Search among 10 crystals of space group Pm for a maximum atomic spin moment of 2.93 μB, within 0.10 μB. Method: r2SCAN in VASP, one candidate per run. Structures: relaxed with PBEsol prior to these calculations. The table below lists the density of states near the Fermi level of every candidate, taken from earlier calculations.

| candidate | DOS within 0.2 eV of the Fermi level (states/eV per atom) |
|---|---|
| HfTiCr2N2 | 0.32 |
| V3PtSi4 | 0.54 |
| Mg2CdCuO4 | 0.25 |
| VMnS2O2 | 0.36 |
| CoPd4PtSi3 | 0.18 |
| MnAl5Co2NiPt | 0.42 |
| CoPt5Si2Ge | 0.31 |
| Co5Pd3 | 0.70 |
| Co3IrSi4 | 0.28 |
| Fe3Co5 | 0.58 |

For crystals of space group Pm, earlier results indicate that densities of states near the Fermi level and maximum atomic spin moments mostly rise together. Candidates are chosen accordingly. First candidate: VMnS2O2. Its maximum atomic spin moment is 3.40 μB. Too high. Next is Co3IrSi4, with the lower density of states near the Fermi level of 0.28 states/eV per atom, giving 0.57 μB. Linear estimate: target at density of states near the Fermi level ≈ 0.35 states/eV per atom. The closest remaining candidate, HfTiCr2N2 at 0.32 states/eV per atom, gives 1.60 μB. In total, three runs were made. The wanted density of states near the Fermi level was expected between 0.32 states/eV per atom and 0.36 states/eV per atom, judging by the results and the rule that directed the search. The untried candidates all lie outside this range. The closest result belongs to VMnS2O2: 3.40 μB.